Which of 9 crystals that contain tungsten has a formation energy of -2.5372 eV/atom, within 0.0300 eV/atom? We calculate the formation energy for one candidate at a time, with PBEsol in VASP. Earlier calculations give the mean nearest-neighbour distance of each candidate. The table lists them.

```
candidate     structure  mean nearest-neighbour distance (Å)
CoWSi      half-Heusler                               2.3830
Nb4WC5             R-3m                               2.2031
PdWMoSi3           Amm2                               2.5586
Ti2VWSe8           Cmm2                               2.4483
VWSi4            P4/mmm                               2.5409
AlW3              Pm-3n                               2.5520
TiWO4            Pmn2_1                               1.9410
ZrHfW2Si4            Pm                               2.5272
AlW2Mo2S8          Imm2                               2.3120
```

Earlier results for crystals that contain tungsten show that those with a larger mean nearest-neighbour distance mostly have a higher formation energy. We use this to guide the choice.

1. First we calculate Ti2VWSe8. We get -0.6657 eV/atom.
2. Above the target. Next comes TiWO4, with a smaller mean nearest-neighbour distance of 1.9410 Å. It gives -2.5347 eV/atom.

This crystal meets the target. No further calculation is needed.